Finding the strain along [0001] under uniaxial stress that gives Si2GeC (R3m) the required mean nearest-neighbour distance

We want the strain along [0001] under uniaxial stress at which Si2GeC (R3m) has a mean nearest-neighbour distance of 2.0047 Å, to within 0.0010 Å. The runs below use LDA in CP2K 2026.2. Only the settings -3, -1.5, 0, +1.5 and +3 % can be used here, so any value in between has to be judged from these runs.

A first calculation at 0 % returns 2.0087 Å.

At this point the result is too high. It is known that stretching a crystal usually moves its atoms apart. Following that, the next run uses −1.5 %, and the value there is 2.0051 Å. That result is close enough to the target, and the search ends.